## Debye temperature of crystals of three elements: search for a target value

Which of 11 crystals of three elements has a Debye temperature of 554.8 K, within 20.0 K? The Debye temperature is calculated with PBEsol in the unnamed code, one candidate at a time. Earlier calculations provide the mean nearest-neighbour distance of all candidates. They are listed here.

| candidate | structure | mean nearest-neighbour distance (Å) |
|---|---|---|
| ZrVC2 | P4/mmm | 2.19 |
| Nb3MoN4 | Pmm2 | 2.17 |
| NiIrSi2 | Pmm2 | 2.36 |
| LuTaO4 | Pmn2_1 | 1.93 |
| Ga7InSb8 | F-43m | 2.66 |
| Fe2Ni5Pd | I4/mmm | 2.51 |
| Cu2PbS2 | I4/mmm | 2.52 |
| Ga2BP3 | Cmc2_1 | 2.10 |
| TaAl2Ru | I-4m2 | 2.76 |
| Y3InN4 | I4/mmm | 2.39 |
| K3I2Cl | P-3m1 | 3.34 |

The choice among crystals of three elements is guided by earlier results. Within crystals of three elements, a larger mean nearest-neighbour distance mostly comes with a lower Debye temperature.

First, Nb3MoN4 is calculated: 727.0 K. The result exceeds the target. Fe2Ni5Pd, whose mean nearest-neighbour distance is larger at 2.51 Å, follows and gives 491.1 K. By a straight line through the two latest results, the target lies near a mean nearest-neighbour distance of 2.42 Å. The nearest remaining candidate is Y3InN4, with 2.39 Å, which gives 565.0 K. This is the crystal that was looked for, and the search ends.